We want to find the pressure at which the density of Ga3InTe2Se2 (P3m1) reaches 5.374 g/cm³, within 0.030 g/cm³. To answer this, we run PBE+D3(BJ) calculations in VASP. For this question, results are available only for 0, 1, 2 and 4 GPa.

The first run, at 1 GPa, gives 5.570 g/cm³.

We know that pressure raises the density. With the current value too high, this points to 0 GPa as the next setting, and the run there gives 5.391 g/cm³. Since this falls within the tolerance, the search ends after two runs.